Calculations with PBE in GPAW are used to find the biaxial strain in the (0001) plane that brings the density of AlGaPN (P3m1) to 3.84 g/cm³ within 0.01 g/cm³. Only the following settings can be evaluated: -2, -1, 0, +1 and +2 %.

An initial run is made at −2 % and gives 3.86 g/cm³. With the result too high, the next setting is chosen on the side indicated by physics: stretching a crystal usually lowers its density. The run at 0 % returns 3.74 g/cm³.

With the target enclosed by the values at −2 % and 0 %, the search continues at −1 %, which yields 3.80 g/cm³. The target of 3.84 g/cm³ lies between the results for the neighbouring settings −2 % and −1 %, but neither result is within the tolerance. The closest is −2 %, with 3.86 g/cm³. A straight line between the two results reaches the target at about −1.7 %.